At which biaxial strain in the (001) plane does the band gap of Cu2ZnSnS4 (I-4) reach 0.38 eV within 0.01 eV? Determined by calculations with r2SCAN in VASP. Runs are possible only at 0, +1, +2 and +3 %.

First run at 0 % gives 0.51 eV. +1 % is tried next, as the first run, made at the outermost setting, came out too high and left settings on one side only. Result: 0.46 eV.

A straight line through the last two results points to about +2.6 %. The nearest setting, +3 %, gives 0.38 eV. The search is complete after three runs, as this result lies within tolerance.